Tuning the volume per atom of TaCoIrRu (Pmmm) by strain along [100] under uniaxial stress

This search finds the strain along [100] under uniaxial stress that brings the volume per atom of TaCoIrRu (Pmmm) to 13.578 Å³, with a tolerance of 0.006 Å³. All runs were done with PBEsol in GPAW 26.7.0. Only the settings -1.6, -0.8, 0, +0.8 and +1.6 % can be used here, so any value in between has to be judged from these runs.

The first run, at 0 %, gives 13.607 Å³. The current value is too high, and stretching a crystal usually gives it more volume. This points to −0.8 % as the next setting. The run gives 13.580 Å³. This falls inside the tolerance, so no further runs are needed. In total the search took two runs.